Dependence of the density of BaTiO3 (P4mm) on pressure

The question addressed here is at which pressure the density of BaTiO3 (P4mm) comes to 5.75 g/cm³ within 0.03 g/cm³. Calculations with PBE in the unnamed plane-wave code provide the answer. Calculations are available only at the settings -1, 0, 1.8, 4.2, 9, 18, 30, 45 and 60 GPa.

The search begins at 0 GPa, where the result is 5.80 g/cm³. The value obtained so far is too high. Since pressure raises the density, the next run uses −1 GPa, which gives 5.73 g/cm³. This satisfies the tolerance, which concludes the search.